The minimum direct gap of LiNbF6 (R-3) was to be brought to 6.04 eV, within 0.01 eV, by choice of the biaxial strain in the (0001) plane. The runs used r2SCAN in Quantum ESPRESSO. The crystal structures had been relaxed with PBEsol beforehand. No runs were possible between or beyond the listed settings, which were -3, -2, -1 and 0 %.

The search began at -2 %, which gave 6.10 eV. Too high so far. One run alone could not show the direction, and a second was made at 0 %, with 6.04 eV. That met the target of 6.04 eV within the tolerance, so the search stopped.